# Finding the biaxial strain in the (010) plane that gives Fe7Pt (Cmmm) the wanted strain normal to the plane

At which biaxial strain in the (010) plane does the strain normal to the plane of Fe7Pt (Cmmm) reach -1.656 %, within 0.100 %? I ran PET-OMat-S calculations in UPET 0.3.1 to find out. The settings we could run are -2, -1, +1 and +2 %. Nothing in between was computed.

At +1 % the result is -0.784 %.

The value so far is too high. Since a crystal that is stretched in a plane usually gets thinner across it, the next run goes to +2 %, which gives -1.617 %. Good enough. The search ends here, after two runs in total.